The task was to find the strain along [1-100] under uniaxial stress at which the mean nearest-neighbour distance of Ge5SnN8 (R-3m) reached 1.9677 Å, within 0.0006 Å. This was determined with PBE calculations in VASP. Runs were possible only at -1, 0, +1 and +2 %.

The starting point was 0 %. The result was 1.9656 Å. Because stretching a crystal usually moves its atoms apart, and because the value so far was too low, the search continued with +1 %. This run gave 1.9680 Å. This satisfied the target value, 1.9677 Å, within the tolerance. The search was stopped after two runs. Interpolated between the runs, exactly 1.9677 Å would have been reached at about +0.88 %.